This search covers 11 crystals that contain sulfur. The goal is a minimum direct gap of 0.340 eV, within 0.080 eV. Each candidate is calculated in turn with PBEsol in Elk 10.4.9. The structures used here come from an earlier relaxation with PBE. For every candidate, the mean atomic mass is already available. The list follows.

```
candidate            mean atomic mass (u)
MgCdS2 (R3m)                           50
Zn2SeS (P-4m2)                         60
Cd3TeS2 (I-4m2)                        88
Ag3SI (Pm-3m)                          97
BeBi3PS4 (P-43m)                       88
Sc3BePS4 (P-43m)                       34
Rb2S (antifluorite)                    68
Mg3Se2S (P3m1)                         44
ZnS (wurtzite)                         49
Bi2SO2 (I4/mmm)                        96
Pb2SeS (R-3m)                         131
```

Candidates are chosen with one trend in mind. In earlier results for crystals that contain sulfur, those with a higher mean atomic mass mostly show a smaller minimum direct gap.

The first candidate is Bi2SO2. Its minimum direct gap comes out as 1.538 eV.

This lies above the target. Next is Pb2SeS, whose mean atomic mass is higher, at 131 u. Its result is 0.366 eV.

The result is within the tolerance of the target. This crystal is the answer, found after two runs.